This section finds the pressure that gives GaN (wurtzite) a band gap of 2.22 eV. The tolerance is 0.02 eV. PBE calculations in FLEUR are used. Relaxation of the structures was done earlier with PBEsol, not with the method used here. Runs are possible only at 0, 3, 6, 9 and 12 GPa.

We start at 0 GPa. The result is 1.95 eV. The starting setting was at the edge of the range, and its value is too low. So the search can only move one way. Next is 3 GPa, with a result of 2.05 eV. A straight line through the last two runs reaches the target at about 8.1 GPa. The nearest available setting is 9 GPa. It gives 2.23 eV. The result meets the target of 2.22 eV within the tolerance. The search ends after three runs.